To find a maximum zone-centre phonon frequency without LO shift of 220.10 cm⁻¹ within 6.00 cm⁻¹ among 9 crystals that contain gallium, we calculated the candidates one at a time with PBEsol in GPAW 26.7.0. From earlier calculations, the candidates have the following values of volume per atom:

\begin{tabular}{lr}
\hline
candidate & volume per atom (Å³) \\
\hline
GaSb (wurtzite) & 28.5 \\
LiGaSi (half-Heusler) & 17.0 \\
AlGaCo2 (P4/mmm) & 11.5 \\
Al2GaSb3 (I-4m2) & 28.9 \\
Ga2BiAs (P3m1) & 27.1 \\
CsGaCl3 (cubic perovskite) & 26.5 \\
Ga2InAs3 (I-4m2) & 24.7 \\
Ga2AsP (R3m) & 22.0 \\
VGaC2 (P3m1) & 11.8 \\
\hline
\end{tabular}

For crystals that contain gallium, earlier results point to a rule: a larger volume per atom usually means a lower maximum zone-centre phonon frequency without LO shift. That guides the choice of candidates.

We start with LiGaSi, which gives 358.30 cm⁻¹. That is too high, so next comes a crystal with a larger volume per atom: Ga2AsP, at 22.0 Å³. It gives 356.96 cm⁻¹. Since that is too high, we pick GaSb, whose volume per atom is larger at 28.5 Å³. Its result is 223.31 cm⁻¹. That matches the target of 220.10 cm⁻¹, so the search ends here.